The question is: what strain along [010] under uniaxial stress brings the mean nearest-neighbour distance of TaNbCN (Cm) to 2.1856 Å, to within 0.0005 Å? The calculations use PBEsol in VASP 6.6.1. For this question, the set of allowed settings is fixed: -3.6, -2.4, -1.2 and 0 %.

The first run, at −3.6 %, gives 2.1809 Å. The next run uses −2.4 % and gives 2.1853 Å. This choice follows from two facts: the value so far is too low, and stretching a crystal usually moves its atoms apart. This is within the tolerance, so the search ends.